## Which of the crystals of space group P-4m2 that contain phosphorus has the wanted elastic constant C13?

Which of 15 crystals of space group P-4m2 that contain phosphorus has an elastic constant C13 of 86 GPa, within 2 GPa? To answer this, we calculate the elastic constant C13 with PET-OMat-S in UPET, one candidate at a time. The table below lists the mean nearest-neighbour distance of each candidate, taken from earlier calculations.

```
candidate   mean nearest-neighbour distance (Å)
In2AsP                                   2.6154
Li2HfCoP2                                2.5267
B2PN                                     1.7414
InAuP2                                   2.4629
AlInP2                                   2.4418
Ga2AsP                                   2.4295
Ti4Ni3P8                                 2.3782
Co2PCl                                   2.2177
InB3P4                                   2.0651
Ni2PCl                                   2.2096
Ga2PN                                    2.1263
Al2SbP                                   2.4935
In3AsP2                                  2.6032
InBP2                                    2.1836
Al2Ga3InP6                               2.4030
```

In earlier results for crystals of space group P-4m2 that contain phosphorus, the mean nearest-neighbour distance and the elastic constant C13 have mostly moved in opposite directions, so that a larger mean nearest-neighbour distance usually means a lower elastic constant C13. We follow this pattern when choosing the next candidate.

The first candidate is In2AsP, with an elastic constant C13 of 40 GPa.

That is too low, so the next candidate should have a smaller mean nearest-neighbour distance: Ga2PN, at 2.1263 Å. It gives 70 GPa.

As the value falls short of the target, a crystal with a smaller mean nearest-neighbour distance is chosen next. This is InB3P4, at 2.0651 Å, and the result is 85 GPa.

This crystal therefore meets the target, and the search stops after three runs.